### Matching a target band gap within a set of crystals of three elements

We search 15 crystals of three elements for a band gap of 3.73 eV, within 0.10 eV, and calculate the band gap for one candidate at a time with RPBE+D3 in VASP. From earlier calculations, I already know the volume per atom of every candidate:

| candidate | structure | volume per atom (Å³) |
|---|---|---|
| In4SbAs3 | P3m1 | 30.954 |
| AlInAs2 | P-4m2 | 25.957 |
| BiBrO | P4/nmm | 21.914 |
| Mg3ZnO4 | Cmmm | 9.738 |
| InBP2 | P-4m2 | 17.879 |
| InB3As4 | P-43m | 17.406 |
| AlGaO3 | R3 | 9.757 |
| Si2GeC | R3m | 15.444 |
| BiIO | P4/nmm | 25.640 |
| Hg4Se3S | P-43m | 29.154 |
| Li2BrCl | P4/mmm | 19.056 |
| B2SbAs | P-4m2 | 16.072 |
| GaInSb2 | P3m1 | 32.773 |
| In2SbAs | P-4m2 | 32.582 |
| Ga4SbAs3 | P3m1 | 24.966 |

Among crystals of three elements, a larger volume per atom mostly goes with a smaller band gap, according to earlier results. This guides which candidate I pick next. For the first candidate, InB3As4, we obtain 0.00 eV. Since the last value is too low, the next candidate is AlGaO3, with a smaller volume per atom of 9.757 Å³. We obtain 3.71 eV. The result falls within the tolerance, so this is the crystal the search is after.